**Choosing the shear strain between [11-20] and [0001] for MgZnSe2 (R-3m) to reach a set mean nearest-neighbour distance**

For MgZnSe2 (R-3m), the aim is a mean nearest-neighbour distance of 2.683 Å within 0.004 Å. The shear strain between [11-20] and [0001] is varied, and each setting is calculated with SevenNet-l3i5 in SevenNet. The calculations are restricted to the following settings: 0, +1.12, +2.25 and +3.38 %.

Starting at 0 %, we obtain 2.710 Å. With the first run at the extreme setting and its value too high, there is no room to move outward. The search proceeds with +2.25 % and obtains 2.658 Å.

Based on a linear estimate through the last two runs, the target should lie at about +1.2 %. At +1.12 %, the nearest available setting, the result is 2.682 Å. Since this matches the target of 2.683 Å within the tolerance, no further runs are needed.

The complete set of runs, in order of execution, is given in the table that follows.

```
strain (%)  mean nearest-neighbour distance (Å)
0                                         2.710
2.25                                      2.658
1.12                                      2.682
```